# Finding the pressure that gives W4TeSe4S3 (P3m1) the wanted lattice parameter a

Using CP2K with rev-vdW-DF2, I searched for the pressure at which the lattice parameter a of W4TeSe4S3 (P3m1) comes to 3.287 Å, within 0.001 Å. The runs are limited to the following settings: 0, 0.5, 1, 1.5 and 2 GPa.

Starting point 0 GPa, result 3.292 Å. The value so far is too high. Since pressure usually shortens the lattice parameters, the next run goes to 1 GPa, which gives 3.282 Å.

The last two runs, joined by a straight line, hit the target at roughly 0.50 GPa. 0.5 GPa is the nearest setting I can use, and it gives 3.287 Å. That is within the tolerance, so the search stops here.

Below is the full list of runs, in the order I made them.

```
pressure (GPa)  a (Å)
0               3.292
1               3.282
0.5             3.287
```